**Biaxial strain in the (001) plane needed for a chosen minimum direct gap in SiO2 (I-42d)**

Target: a minimum direct gap of 7.626 eV for SiO2 (I-42d), within 0.020 eV. I vary the biaxial strain in the (001) plane and calculate with HSE06@PBE, using GPAW. The geometries come from an earlier r2SCAN relaxation. Runs are possible at -3, -1.5, 0, +1.5 and +3 % only.

The first run, at -1.5 %, gives 7.809 eV.
That is above the target. I cannot yet tell the direction, so I run -3 % as well. Result: 7.895 eV.
From a straight line through the last two runs: about +1.7 %. Next run at +1.5 %, the closest I can use. Result: 7.627 eV.
This is close enough to 7.626 eV. The search ends after three runs.